To find the pressure that brings the shortest interatomic distance of TiPt3 (Cu3Au type) to 2.756 Å (within 0.005 Å), a series of PBE calculations was run in the unnamed code. Runs are available only at -2, -1, 0, 0.9, 2.1, 4.5, 9, 15, 22.5 and 30 GPa.

The first run, at 0.9 GPa, gives 2.788 Å. So far the value is too high, and pressure usually brings the atoms closer together. On that basis 15 GPa is next. Outcome: 2.741 Å. From the last two points, a linear estimate places the target at about 10.50 GPa. The run at 9 GPa, the closest setting, returns 2.759 Å. The result meets the target (2.756 Å) within tolerance. Search complete.